In this part I wanted to find out which of 9 crystals of space group P4/nmm that contain nitrogen has a mean nearest-neighbour distance of 2.236 Å, within 0.009 Å. I calculated the mean nearest-neighbour distance for one candidate at a time with PBEsol in SIESTA 5.4.2.

For every candidate the mean atomic mass was known beforehand, as shown in the table.

<table>
<tr><th>candidate</th><th>mean atomic mass (u)</th></tr>
<tr><td>SrTiN2</td><td>41</td></tr>
<tr><td>La2AsN</td><td>92</td></tr>
<tr><td>ScAlN2</td><td>25</td></tr>
<tr><td>ScTiN2</td><td>30</td></tr>
<tr><td>TaVN</td><td>82</td></tr>
<tr><td>ScGaN2</td><td>36</td></tr>
<tr><td>TaAlN</td><td>74</td></tr>
<tr><td>BaZrN2</td><td>64</td></tr>
<tr><td>ScInN2</td><td>47</td></tr>
</table>

For crystals of space group P4/nmm that contain nitrogen, earlier results suggest that the mean nearest-neighbour distance is mostly larger when the mean atomic mass is higher. I used this rule to pick candidates.

The search started with SrTiN2, whose mean nearest-neighbour distance turned out to be 2.069 Å. To bring the result up, I went to BaZrN2, which has a higher mean atomic mass (64 u). Its result was 2.230 Å. This crystal is the one I was looking for, so the search ended there.